Among 13 crystals of four elements, one is to be found whose Young's modulus equals 65.88 GPa within a tolerance of 5.00 GPa. The candidates are calculated one after another, with PET-OMat-S in UPET.

The table below lists the mean nearest-neighbour distance of the candidates, taken from earlier calculations.

```
candidate    structure  mean nearest-neighbour distance (Å)
ScAlCdAu         F-43m                                2.917
BaZrP2O8         P-3m1                                1.707
Li2Mg2BiAs      P2_1/m                                2.739
LaLuAl2O6        P-3m1                                1.951
Ac4CdHgGe2        R-3m                                3.437
HfMoCN            P3m1                                2.195
AlIn6As2P5         R3m                                2.561
Na4Cr4As3P        Pmm2                                2.639
ZrNiSiGe        Pmn2_1                                2.468
Al8Co3Ni4Rh     P4/mmm                                2.495
CeNi2SiGe         I4mm                                2.487
TiIn2CoN4        P-6m2                                2.051
Pb4TeSeS2         C2/m                                3.056
```

For crystals of four elements, earlier results indicate that the Young's modulus is mostly lower where the mean nearest-neighbour distance is larger. This trend is used in choosing the next candidate.

For ZrNiSiGe, taken first, the Young's modulus comes out as 88.84 GPa.

This is too high, so a crystal with a larger mean nearest-neighbour distance is taken next: AlIn6As2P5, whose mean nearest-neighbour distance is 2.561 Å. It gives 77.58 GPa.

Since the result exceeds the target, the next candidate should have a larger mean nearest-neighbour distance. Na4Cr4As3P is chosen (2.639 Å), and 69.01 GPa is obtained.

Since the target of 65.88 GPa is met within the tolerance, this crystal is taken as the answer.